Target: a mean nearest-neighbour distance of 2.468 Å, within 0.040 Å. Candidates: 14 crystals that contain scandium. I calculate them one by one with SCAN, in VASP 6.6.1.

The mean atomic mass of each candidate is already known:

```
candidate    structure  mean atomic mass (u)
ScAg3C           Pm-3m                    76
YScAlInO6           R3                    37
Sc2CdS4            I-4                    47
ScAl2N3           P3m1                    23
LaScAl2O6        P-3m1                    33
ScIn3O6             Cm                    49
Sc3Al3Ga2Ru      P-62m                    51
ScAu         CsCl type                   121
Sc4Au4GeSn3      P-43m                   116
ScTa            P4/mmm                   113
Sc3GaC           Pm-3m                    43
Sc5ZrN6           C2/m                    33
Sc2GeS            R-3m                    49
ScN           P6_3/mmc                    29
```

I rely on a trend seen in earlier results for crystals that contain scandium: a higher mean atomic mass usually means a larger mean nearest-neighbour distance.

First candidate: Sc3Al3Ga2Ru. Result: 2.649 Å. Too high. Moving to a lower mean atomic mass, the next choice is Sc5ZrN6 (33 u), which yields 2.247 Å. A linear estimate gives a mean atomic mass of about 43 u. Among the remaining candidates, Sc3GaC is closest with 43 u. It gives 2.421 Å. The last two results, joined by a straight line, point to a mean atomic mass of about 46 u. I pick Sc2CdS4, at 47 u, and get 2.458 Å. This is the crystal I was looking for.